Aim of this experiment: find the pressure that brings the mean nearest-neighbour distance of AlB3As2N6 (P3m1) to 1.771 Å (tolerance 0.001 Å). Method: rev-vdW-DF2, as implemented in VASP. In this protocol, the allowed settings are fixed to 0, 1, 2 and 4 GPa. Intermediate settings cannot be run.

The first run, at 1 GPa, gives 1.769 Å.

Known from physics: pressure usually brings the atoms closer together. With the current value too low, the search moves to 0 GPa and obtains 1.771 Å. The target is reached within the tolerance after two runs, and the search is complete.